Searching crystals of three elements for a given effective hole mass

There are 12 candidates, all crystals of three elements. The goal is an effective hole mass of 0.257 mₑ, with a tolerance of 0.040 mₑ. Calculations use LDA in SIESTA, one crystal at a time. Earlier calculations give the minimum direct gap of each candidate:

| candidate | minimum direct gap (eV) |
|---|---|
| GePbC2 (P-4m2) | 0.7 |
| Ca2SiO4 (I4/mmm) | 5.0 |
| CaLi6Cl8 (Fm-3m) | 6.2 |
| Zn3TeS2 (P3m1) | 0.3 |
| ZnCd3Te4 (Cm) | 0.8 |
| AgGaS2 (I-42d) | 1.1 |
| HgPb3S4 (R-3m) | 0.5 |
| HfPbO3 (P4mm) | 2.5 |
| CdSiAs2 (I-42d) | 0.7 |
| SrCN2 (R-3m) | 4.2 |
| MgCd2Se3 (I-4m2) | 1.2 |
| TaNbO5 (Pmn2_1) | 2.5 |

For crystals of three elements, minimum direct gap and effective hole mass tend to rise together. Earlier results show a larger minimum direct gap mostly paired with a larger effective hole mass. This steers the choice. Candidate one is Ca2SiO4. Result: 1.095 mₑ. The result is too high. Next is TaNbO5, with a smaller minimum direct gap (2.5 eV). It gives 2.153 mₑ. TaNbO5 breaks the rule of thumb. Its result lies further from the target. So the minimum direct gap is not all that counts. Because the value exceeds the target, Zn3TeS2 is tried next, since its minimum direct gap of 0.3 eV is smaller. It returns 0.234 mₑ. This crystal fits the requirement. No further candidates are needed.